The biaxial strain in the (001) plane at which ZrN (rock salt) reaches the wanted mean nearest-neighbour distance

Our aim was to tune the biaxial strain in the (001) plane until the mean nearest-neighbour distance of ZrN (rock salt) came within 0.001 Å of 2.280 Å. All runs were done in VASP with PBE. Only the settings 0, +1, +2 and +3 % were possible for the runs.

We started at 0 % and got 2.298 Å. The value from the first run, at the extreme setting, was too high. With only one direction left to go, we moved on to +1 %. This run gave 2.289 Å. A straight line through the last two runs reaches the target at about +2.0 %. The nearest setting we can use is +2 %, and it gives 2.280 Å. That is within the tolerance, so the search stops here.